## The mean nearest-neighbour distance of CdCu2GeSe4 (I-42m) as a function of the biaxial strain in the (110) plane

Calculations with UPET 0.3.1, using PET-OMAD-S, are employed to determine the biaxial strain in the (110) plane at which the mean nearest-neighbour distance of CdCu2GeSe4 (I-42m) equals 2.4094 Å to within 0.0010 Å. Calculations are, however, available only at -1.5, -0.75, 0, +0.75 and +1.5 %, so the answer must be drawn from these settings alone.

A first calculation at 0 % produces 2.4177 Å. -1.5 % is the setting taken next. The reasoning is straightforward: the value is at present too high, and stretching a crystal usually moves its atoms apart. At -1.5 % the calculation gives 2.4029 Å. A straight line through the last two runs reaches the target at about -0.84 %. The nearest available setting is -0.75 %, which gives 2.4098 Å. This agrees with the target of 2.4094 Å to within the tolerance, and the search ends after three runs.